We want the density of Ir (hcp) to come to 22.21 g/cm³, within 0.06 g/cm³, by changing the biaxial strain in the (0001) plane. Calculations with PET-MAD-S 1.6 in UPET show when it does. Only the settings -2, -1, 0, +1 and +2 % are available for runs.

A first run at +1 % gives 21.94 g/cm³. Because stretching a crystal usually lowers its density, a value that is too low points to 0 %. That run gives 22.23 g/cm³. That is close enough to the target of 22.21 g/cm³, and we are done after two runs. For exactly 22.21 g/cm³, interpolation between the runs gives about +0.07 %.